Calculations with PET-OMAD-S, performed in UPET 0.3.1, are used to determine the biaxial strain in the (100) plane at which Ba2TaBiO6 (Pmm2) attains a density of 6.80 g/cm³, to within 0.02 g/cm³. The set of settings at which calculations were possible is limited to 0, +1.5, +3 and +4.5 %.

Calculated at 0 %, the value is 7.24 g/cm³. The value obtained so far is too high. Since stretching a crystal usually lowers its density, the next run uses +1.5 %, which gives 7.09 g/cm³. Drawing a straight line through the two most recent results suggests about +4.4 %. The run is therefore made at +4.5 %, the nearest available setting, and yields 6.79 g/cm³. Since this agrees with the target of 6.80 g/cm³ to within the tolerance, the search concludes after three runs.